## Locating a chosen elastic constant C11 among crystals that contain silicon

The task is to find, among 11 crystals that contain silicon, one whose elastic constant C11 is 325.28 GPa within 9.00 GPa. Candidates are calculated one by one with PET-OMAD-S, using UPET. Earlier calculations give the volume per atom of each candidate, as listed in the following table.

\begin{tabular}{lr}
\hline
candidate & volume per atom (Å³) \\
\hline
Cu2HgSiSe4 (I-42m) & 22.014 \\
BaSi2 (CdI2 type) & 24.576 \\
Y6SiPbC2 (P4/mmm) & 22.174 \\
ZnSiN2 (P3m1) & 10.464 \\
Si3GeSnC3 (R3m) & 13.935 \\
Si3Sn5 (P3m1) & 28.623 \\
ZrSi5C6 (R3) & 11.191 \\
SrSi2 (P4\_132) & 22.778 \\
CaSc2Si2 (P4mm) & 28.903 \\
Ti2Ta3Si2C3 (R3m) & 12.809 \\
YRu2Si2 (I4/mmm) & 16.225 \\
\hline
\end{tabular}

In the search that follows, one guide is the trend seen earlier for crystals that contain silicon: where the volume per atom is larger, the elastic constant C11 is mostly lower.

We begin with YRu2Si2, which gives 258.61 GPa. Being too low, the value points to a smaller volume per atom. Accordingly, Ti2Ta3Si2C3 (12.809 Å³) is calculated next, giving 283.37 GPa. The result lies below the target. The next candidate therefore has a smaller volume per atom, namely ZnSiN2 at 10.464 Å³, and gives 320.34 GPa. The crystal sought is therefore this one, found within the tolerance of the target after three runs.